Which pressure brings the mean nearest-neighbour distance of LaAgSO (P3m1) to 2.399 Å, give or take 0.001 Å? The answer comes from PBEsol calculations in SIESTA 5.4.2. The data set covers 0, 0.5, 1 and 1.5 GPa and no intermediate settings.

The first run, at 0.5 GPa, gives 2.407 Å.

So far the result is too high, and pressure usually brings the atoms closer together. This points to 1.5 GPa as the next setting. It gives 2.399 Å.

With the target of 2.399 Å met within the tolerance, the search ends.